This search examines 12 crystals that contain arsenic for a band gap of 1.4 eV, with a tolerance of 0.1 eV. Each candidate is calculated individually with PBE0, using VASP 6.6.1. All structures were first relaxed using PBE, and the present calculations were performed on these relaxed structures.

As a basis for the selection, the table lists the previously known mean atomic mass of each candidate.

| candidate | structure | mean atomic mass (u) |
|---|---|---|
| Al5GaAs2P4 | Pm | 39.86 |
| Al4SbAs3 | Amm2 | 56.81 |
| Ga3InAs4 | P-43m | 77.96 |
| In2AsP | P3m1 | 83.88 |
| InAs | wurtzite | 94.87 |
| GaAs | zinc blende | 72.32 |
| KAsF6 | R-3 | 28.50 |
| Ga3AsP2 | I-4m2 | 57.67 |
| B2SbAs | P3m1 | 54.58 |
| Al3Ga3Sb2As4 | Cm | 69.44 |
| AlGa4SbAs4 | Imm2 | 72.73 |
| AlBSbAs | P3m1 | 58.62 |

Earlier results for crystals that contain arsenic show that those with a higher mean atomic mass mostly have a smaller band gap. This guides the choice of candidates. GaAs is calculated first. Its band gap is 1.6 eV. The value is above the target. A higher mean atomic mass is therefore sought, and AlGa4SbAs4 (72.73 u) is calculated next, giving 1.4 eV. Accordingly, this is the crystal sought, and the search is concluded.